We want to find the biaxial strain in the (001) plane at which the volume per atom of La2Si2O7 (P2_1/m) comes to 14.85 Å³, to within 0.02 Å³, using r2SCAN calculations in the unnamed code. The available settings are 0, +0.5, +1 and +1.5 %, and any answer must come from this list.

Our first calculation was done at 0 %. It gives 14.81 Å³.

Our current value was too low. Physics helps here: stretching a crystal usually gives it more volume. That fixes the side of the next setting, +0.5 %, and the run there gave 14.92 Å³. The target of 14.85 Å³ lies between the results for 0 % and +0.5 %, which are neighbouring settings, but neither result falls within the tolerance. The closest is 0 %, at 14.81 Å³. A straight line between the two results reaches the target at about +0.18 %.